On the strain along [110] under uniaxial stress required for a chosen minimum direct gap in LiLaV2O7 (I-4m2)

The aim is to find the strain along [110] under uniaxial stress at which LiLaV2O7 (I-4m2) has a minimum direct gap of 0.418 eV, to within 0.005 eV. Each run uses LDA in Quantum ESPRESSO. All structures had been relaxed with r2SCAN before these calculations. Calculations are available only at 0, +1, +2 and +3 %.

The first run, at 0 %, gives 0.483 eV.

A value too high at the extreme setting leaves settings on one side only. Of these, +1 % comes next. Its result is 0.449 eV.

By a linear estimate from the two most recent runs, the target lies at about +1.9 %. At +2 %, the nearest available setting, the result is 0.418 eV.

The search ends here, after three runs. The result is within the tolerance.